Target: a uniaxial stress of 3.330 GPa ± 0.400 GPa for Zr2Hf3TiN6 (Cm). Setting varied: strain along [100] under uniaxial stress. Method: MACE-MPA-0, run in MACE 0.3.16. The accessible settings are limited to -1, -0.5, +0.5 and +1 %.

First run: -1 %, giving -3.947 GPa. +0.5 % is chosen next, because the value is too low and more stretching needs more tensile stress. It gives 1.832 GPa. The last two runs give a linear estimate of about +0.89 %. At +1 %, the nearest available setting, the result is 3.571 GPa. The result is close enough to 3.330 GPa, and the search is complete after three runs.